To find which of 8 crystals of three elements has an effective electron mass of 1.364 mₑ within 0.009 mₑ, we run PBE calculations in GPAW, one candidate at a time. The geometries were taken from an earlier relaxation carried out with PBEsol.

The table below summarizes what earlier calculations give for the minimum direct gap of each candidate.

```json
[
  {"candidate": "SiGe3O8", "structure": "Immm", "minimum direct gap (eV)": 2.285},
  {"candidate": "MgBe3O4", "structure": "Pm", "minimum direct gap (eV)": 5.610},
  {"candidate": "Al2GaSb3", "structure": "I-4m2", "minimum direct gap (eV)": 0.766},
  {"candidate": "Ga3In5Se8", "structure": "C2", "minimum direct gap (eV)": 0.671},
  {"candidate": "Cu4BrN", "structure": "P-43m", "minimum direct gap (eV)": 0.904},
  {"candidate": "PbZrO3", "structure": "P4mm", "minimum direct gap (eV)": 2.634},
  {"candidate": "ScAlO3", "structure": "C2/m", "minimum direct gap (eV)": 4.446},
  {"candidate": "Al2AsP", "structure": "F-43m", "minimum direct gap (eV)": 1.414}
]
```

The choice is guided by earlier results for crystals of three elements: those whose minimum direct gap is larger mostly have an effective electron mass that is larger.

First up is Cu4BrN, which gives 0.481 mₑ. That is too low, so we turn to a crystal with a larger minimum direct gap: ScAlO3, whose minimum direct gap is 4.446 eV. It gives 1.364 mₑ. That settles it: this is the crystal the search set out to find.